## Searching germanium-doped crystals for a chosen maximum gap near the Fermi level

The task: find, among 12 germanium-doped crystals, a crystal whose maximum gap near the Fermi level comes within 0.1 eV of 4.0 eV. The unnamed code computes one candidate after the other with r2SCAN+D3(BJ)-ATM.

Each candidate's distance to the site's neighbours comes from earlier calculations and appears in the table below.

```
candidate   crystal structure                      defect  mean distance to neighbours (Å)
GaAlP2                  P-4m2  Ge-doped, cell of 32 atoms                           2.3783
SiO2                    I-42d  Ge-doped, cell of 24 atoms                           2.4062
CdCu2SnSe4              I-42m  Ge-doped, cell of 32 atoms                           2.4155
SrBi2O6                 P-31m  Ge-doped, cell of 27 atoms                           1.9006
CdSnO3                   Pnma  Ge-doped, cell of 40 atoms                           1.9388
Al4Se3S                  P3m1  Ge-doped, cell of 32 atoms                           2.4997
Al3InO6                    R3  Ge-doped, cell of 40 atoms                           2.0427
Ba3BPO3              P6_3/mmc  Ge-doped, cell of 48 atoms                           3.4744
In2Si2O7                Fd-3m  Ge-doped, cell of 44 atoms                           1.8787
InS                      Pnnm  Ge-doped, cell of 32 atoms                           2.5251
Ba3SiO5                I4/mcm  Ge-doped, cell of 72 atoms                           1.7541
Ga5As4P                    Cm  Ge-doped, cell of 50 atoms                           2.3990
```

Earlier data on germanium-doped crystals suggest that the distance to the site's neighbours and the maximum gap near the Fermi level move apart: a larger distance to the site's neighbours mostly comes with a smaller maximum gap near the Fermi level. The choice of candidates follows this.

Ge-doped CdSnO3 goes first, with a maximum gap near the Fermi level of 1.6 eV. Since the value lies below the target, we choose Ge-doped Ba3SiO5 for its smaller distance to the site's neighbours, 1.7541 Å. Its result is 4.0 eV. The result meets the target of 4.0 eV, so this crystal is the answer.